This search varies the pressure for SnPb3S4 (Cmmm). The target lattice parameter b is 11.596 Å, within 0.020 Å. Each run is a calculation with CHGNet 0.3.0 in the chgnet package. The available settings are 0, 2, 4 and 6 GPa. No other setting can be run.

The search starts at 0 GPa. The result is 11.942 Å.

Result so far: too high. From physics, pressure usually shortens the lattice parameters. The search therefore continues with 4 GPa, which gives 11.601 Å. This lies within the tolerance. The search is complete after two runs.